## NbRu (P4/mmm) and pressure: a step-by-step search for a wanted shortest interatomic distance

In this example we want to find the pressure at which the shortest interatomic distance of NbRu (P4/mmm) comes to 2.722 Å, within 0.001 Å. We answer this with calculations using PBEsol in the unnamed code. Only -2, -1, 0, 0.3, 0.7, 1.5, 3, 5, 7.5 and 10 GPa are available as settings for the runs, and any answer must be chosen from among them.

The first run is made at 7.5 GPa and gives a value of 2.702 Å. With a value that is too low, we can use what physics tells us to pick the next setting. In this case pressure usually brings the atoms closer together, which points toward 5 GPa, and that setting gives 2.710 Å.

If we draw a straight line through the two most recent results, it meets the target near 1.25 GPa. We therefore run at 1.5 GPa, the closest available setting, and get 2.722 Å. This is close enough to 2.722 Å to count as a match, so no further runs are needed. In total we made three runs.